We want to find the biaxial strain in the (001) plane that brings the volume per atom of Nd2Ir2O7 (Fd-3m) to 13.44 Å³, with a tolerance of 0.03 Å³, using SevenNet-l3i5 calculations in SevenNet. The setting cannot be varied freely here, because results can be obtained at 0, +1.5, +3 and +4.5 % and at no other values.

The first run, at 0 %, gives 13.05 Å³. At this stage the value is too low. It is known that stretching a crystal usually gives it more volume, and so the setting +1.5 % should bring the value closer to the target. The run gives 13.24 Å³.

A linear estimate from the last two points puts the target at roughly +3.1 %, so the next run is at +3 %, the nearest setting we can use. It yields 13.42 Å³. The result lies within the tolerance, and the search for 13.44 Å³ is complete after three runs.